Question: which of the 9 crystals of space group F-43m has a minimum direct gap of 4.52 eV, within 0.10 eV? I calculate the minimum direct gap with WC in SIESTA 5.4.2, one candidate at a time.

For all candidates the mean atomic mass is known beforehand, as listed here:

```
candidate   mean atomic mass (u)
ZnSO4                       26.9
Si5GeN8                     23.2
Hf5GeN8                     76.9
HgSO4                       49.4
Li2CuSb                     49.8
SrZrHfPbO6                  66.1
SrHfTiPbO6                  61.7
PtTeS                      118.2
CaSO4                       22.7
```

My choice follows earlier results for crystals of space group F-43m, in which a higher mean atomic mass mostly came with a smaller minimum direct gap. I begin with PtTeS and get 0.76 eV. The result is too low. Next is Li2CuSb, with a mean atomic mass of 49.8 u, which is lower. It gives 0.97 eV. Below target, so I go to CaSO4, with a lower mean atomic mass of 22.7 u, and get 5.56 eV. Drawing a straight line through the last two points, I expect the target near a mean atomic mass of 28.8 u. I take ZnSO4 (26.9 u) and get 4.49 eV. This crystal meets the target of 4.52 eV, and the search is over.